## Target density of Lu4Ag2AuIr (R-3m): scan over strain along [0001] under uniaxial stress

We searched for the strain along [0001] under uniaxial stress that brought the density of Lu4Ag2AuIr (R-3m) to 13.51 g/cm³, within 0.01 g/cm³, using PBEsol calculations in VASP 6.6.1. Calculations were possible only at -3.6, -2.4, -1.2 and 0 %, so the search was restricted to these settings.

Starting at 0 %, the calculation returned 13.38 g/cm³. The value at that point was too low. Since stretching a crystal usually lowers its density, the next run used -1.2 %, which gave 13.44 g/cm³. A linear estimate from the last two runs put the target at about -2.6 %, so we ran at -2.4 %, the closest setting available. It gave 13.51 g/cm³. This met the requirement, and no further runs were made.

The following table records every run, in the sequence in which it was done.

| strain (%) | density (g/cm³) |
|---|---|
| 0 | 13.38 |
| -1.2 | 13.44 |
| -2.4 | 13.51 |